Ba2SrSi6N2O12 (P3): effective hole mass against pressure

The task is to find the pressure for which the effective hole mass of Ba2SrSi6N2O12 (P3) equals 1.997 mₑ, allowing 0.004 mₑ. Runs are done with r2SCAN in GPAW. Calculations are limited to the settings 0, 3, 6 and 12 GPa.

Starting at 6 GPa gives 1.976 mₑ.
Too low so far, and one run does not show which way to move. Second run at 3 GPa: 1.998 mₑ.
This is close enough to 1.997 mₑ, so the search ends here, after two runs.